## Adjusting thickness of a film with (10-10) faces in GaAs (wurtzite) until the mean nearest-neighbour distance matches the target

I am searching for the thickness of a film with (10-10) faces that brings the mean nearest-neighbour distance of GaAs (wurtzite) to 2.464 Å, within 0.001 Å. Each run is a PBE calculation in the unnamed plane-wave code. Runs are possible at 7, 10.5, 14 and 17.5 Å and at no other setting.

The first run, at 7 Å, gives 2.438 Å. My starting point was already at the end of the range, and the result there was too low. That leaves only one direction to go, so the next run was 14 Å, which gave 2.459 Å.

Closer, but not there yet. Going further in the same direction, 17.5 Å gives 2.464 Å. This is within tolerance, so the search ends after three runs.

Here are all the runs described above, in the order I made them.

<table>
<tr><th>thickness (Å)</th><th>mean nearest-neighbour distance (Å)</th></tr>
<tr><td>7</td><td>2.438</td></tr>
<tr><td>14</td><td>2.459</td></tr>
<tr><td>17.5</td><td>2.464</td></tr>
</table>